### Ga3AlAs4 (Cm): determination of the biaxial strain in the (010) plane that yields a target minimum direct gap

The target is a minimum direct gap of 1.429 eV for Ga3AlAs4 (Cm), with an accepted deviation of 0.030 eV. The required biaxial strain in the (010) plane is found from a series of HSE06@PBE calculations in GPAW. The geometries are those obtained from an earlier relaxation with LDA. Runs are restricted to the settings -4.5, -3, -1.5 and 0 %.

The search is started at 0 %, where 1.507 eV is found. Because the first run was placed at the end of the available range and its value was too high, the search is restricted to the settings on one side. The next run uses -1.5 %, and 1.411 eV is obtained. The target is thereby met within the tolerance, so no further runs are made.